The task for HfSiC2 (R3m) is to find the biaxial strain in the (0001) plane that brings its density to 7.57 g/cm³, within 0.01 g/cm³, using LDA calculations in VASP 6.6.1. We can run at -0.5, 0, +0.5 and +1 %, with nothing in between.

Run 1, at 0 %, comes out at 7.52 g/cm³. Current result is too low, and stretching a crystal usually lowers its density. That points to −0.5 %, which comes out at 7.57 g/cm³. This meets the tolerance. Search finished.